This entry seeks the pressure at which Pt (fcc) has a density of 20.92 g/cm³. A deviation of 0.10 g/cm³ is accepted. The runs use PBE in the unnamed plane-wave code. The permitted settings are -2, -1, 0, 3, 7, 15, 30, 50, 75 and 100 GPa. Runs at other settings are not possible.

At 0 GPa the result is 20.71 g/cm³. It is known that pressure raises the density. The value reached so far is too low. The next run therefore uses 30 GPa. Its result is 22.74 g/cm³. The last two runs define a straight line. It meets the target at about 3.1 GPa. At 3 GPa, the nearest setting, the value is 20.95 g/cm³. This is close enough to the target. No further runs are needed.